This entry records a search over biaxial strain in the (010) plane for Sc2PBr2Cl (Pmmm). The target is a density of 3.64 g/cm³, within 0.01 g/cm³, and each run is a PET-OMat-S calculation in UPET 0.3.1. The available runs cover -2, -1, 0, +1 and +2 % and nothing in between.

The run at 0 % comes out at 3.52 g/cm³. At this point the value was too low, and it is known that stretching a crystal usually lowers its density. Following that, I tried -1 %, which gave 3.58 g/cm³. A straight line through the last two runs reaches the target at about -2.0 %. The nearest setting available is -2 %, which gives 3.65 g/cm³. That is close enough, so no further runs were needed.